Pressure as a means of setting the mean nearest-neighbour distance of Mg4HfSiO8 (C2/m)

This section determines the pressure at which Mg4HfSiO8 (C2/m) attains a mean nearest-neighbour distance of 1.885 Å, within 0.002 Å, using r2SCAN calculations carried out in VASP. Calculations are available at 0, 4, 8, 12 and 16 GPa and at no other settings.

A first calculation is made at 0 GPa and returns 1.894 Å. It is known that pressure usually brings the atoms closer together. Given a value that is too high, the search turns to 4 GPa, where the result is 1.884 Å. The target of 1.885 Å is thereby met within the tolerance, after two runs in all.